# Selecting a crystal from crystals of three elements by its longitudinal speed of sound

Which of 12 crystals of three elements has a longitudinal speed of sound of 6.5 km/s, within 0.1 km/s? I calculate the longitudinal speed of sound with PET-MAD-S 1.6 in UPET, one candidate at a time.

The mean nearest-neighbour distance of each candidate is known from earlier calculations and is listed below.

\begin{tabular}{lrr}
\hline
candidate & structure & mean nearest-neighbour distance (Å) \\
\hline
Ti3TaSi4 & Pm & 2.469 \\
TiV2H4 & I4\_1/a & 1.805 \\
WGeO4 & Cmmm & 1.905 \\
Al2CuAu & P2\_1/m & 2.497 \\
Y3PbC & Pm-3m & 2.660 \\
Zr4GeAs7 & Pm & 2.729 \\
Al5AgTe8 & F-43m & 2.714 \\
Al3GaSb4 & P-43m & 2.673 \\
Au4PbP10 & R3m & 2.291 \\
Si5Ge2C3 & C2 & 2.011 \\
Ba2ZnH6 & I4/mmm & 2.153 \\
Sn3PbSe4 & Pm-3m & 3.036 \\
\hline
\end{tabular}

For crystals of three elements, earlier results link a larger mean nearest-neighbour distance to a lower value of longitudinal speed of sound in most cases. I pick candidates with this in mind. The search begins with Al5AgTe8. Its longitudinal speed of sound is 3.9 km/s. That is too low, so I take a crystal with a smaller mean nearest-neighbour distance next: Ba2ZnH6, whose mean nearest-neighbour distance is 2.153 Å. It gives 4.1 km/s. The result is below the target. Next is TiV2H4, with a smaller mean nearest-neighbour distance of 1.805 Å, which gives 6.5 km/s. This is the crystal I was looking for, so the search ends here.